**Searching among crystals of space group P-1 for a target band gap**

The task is to find, among 10 crystals of space group P-1, a crystal whose band gap is 1.38 eV to within 0.10 eV. Candidates are computed one by one with PBE in GPAW. Note for reference: the atomic positions and cells were relaxed with PBEsol before these calculations were run.

The mean atomic mass is already known for every candidate and is listed below.

<table>
<tr><th>candidate</th><th>mean atomic mass (u)</th></tr>
<tr><td>NaMnO2</td><td>27</td></tr>
<tr><td>Ca2MgBi2H4O10</td><td>36</td></tr>
<tr><td>MnP4</td><td>36</td></tr>
<tr><td>Ca2MgAs2H4O10</td><td>22</td></tr>
<tr><td>Y6NiI10</td><td>109</td></tr>
<tr><td>Ca2MgP2H4O10</td><td>17</td></tr>
<tr><td>Fe2SbAsS2</td><td>62</td></tr>
<tr><td>SiGe2SnO8</td><td>35</td></tr>
<tr><td>Ca2MgSb2H4O10</td><td>27</td></tr>
<tr><td>Si4GeC</td><td>33</td></tr>
</table>

The choice is guided by what earlier results show for crystals of space group P-1, namely that a higher mean atomic mass mostly comes with a smaller band gap.

Our first choice is Fe2SbAsS2. Its band gap is 0.59 eV.

That is too low, so next we take a crystal with a lower mean atomic mass: MnP4, whose mean atomic mass is 36 u. It gives 0.47 eV.

The result for MnP4 moved away from the target, against the rule of thumb, so the mean atomic mass is evidently not all that counts. We continue the search. To bring the value up, we pick Ca2MgAs2H4O10, whose mean atomic mass of 22 u is lower. This yields 4.09 eV.

A linear estimate based on the last two results suggests a mean atomic mass of about 32 u. We therefore calculate Si4GeC, whose mean atomic mass of 33 u is the nearest remaining, and find 0.44 eV.

The value is below the target, so we turn to a crystal with a lower mean atomic mass. For NaMnO2, at 27 u, the result is 1.38 eV.

This result is within the tolerance of the target value, so the search stops, having needed five runs.